This report tracks a search: we vary the strain along [1-100] under uniaxial stress for InN (wurtzite) until its volume per atom reaches 15.458 Å³ within 0.006 Å³, calculating with PBEsol in VASP 6.6.1. We restrict the search to -0.75, 0, +0.75 and +1.5 %, since the setup allows runs at these settings only.

The first run, at 0 %, gives 15.498 Å³. The result so far is too high. Since stretching a crystal usually gives it more volume, the search moves to −0.75 %, which gives 15.457 Å³.

That meets the tolerance, and the search for 15.458 Å³ ends here. An interpolation between the runs puts the exact value of 15.458 Å³ at about −0.732 %.